## Finding the biaxial strain in the (001) plane that gives SnPbO3 (I4/mcm) the desired density

Calculations with rMS-RPBEl in VASP 6.6.1 were used to determine at which biaxial strain in the (001) plane the density of SnPbO3 (I4/mcm) comes to 8.86 g/cm³, within 0.02 g/cm³. Runs are available at -1.5, -0.75, 0, +0.75 and +1.5 % and at no other settings, which means the setting in question can only be one of these.

The initial run is made at 0 % and gives 8.95 g/cm³. It is known that stretching a crystal usually lowers its density. With the current value too high, this pointed the search toward +0.75 %, and the run there gave 8.87 g/cm³. This satisfies the tolerance, and the search is complete.